Runs with PBE in CP2K are made on 12 crystals that contain mercury, one candidate at a time, to find one with a formation energy of −0.2196 eV/atom to within 0.0500 eV/atom. Each candidate's mean atomic mass is already on hand and is given in the table below.

| candidate | mean atomic mass (u) |
|---|---|
| Mn3HgTe4 (P-3m1) | 109.5 |
| Zn3Cd2HgS6 (P3m1) | 67.8 |
| CdHg4S5 (R3m) | 107.5 |
| CsK3Cd2Hg2Sb4 (Pm) | 113.6 |
| Al4GaHgSe8 (F-43m) | 72.1 |
| CaHfCu7Hg3 (Pm) | 105.4 |
| Hg4Sn2TeSeS4 (Amm2) | 114.5 |
| Mg6HgS7 (R-3m) | 40.8 |
| Ba2HgGeO5 (Pmm2) | 69.8 |
| HgWTeO6 (P-42_1m) | 67.6 |
| Hg6TeSe5 (P3m1) | 143.8 |
| Ta2HgMo (Heusler) | 164.6 |

The choice is steered by earlier results for crystals that contain mercury, in which mean atomic mass and formation energy mostly rise together, a higher mean atomic mass going with a higher formation energy. Starting with Ta2HgMo: 0.3250 eV/atom. Too high. Moving to a lower mean atomic mass, we try Hg6TeSe5 (143.8 u), which gives −0.1998 eV/atom. That matches the target of −0.2196 eV/atom. Search closed after two runs.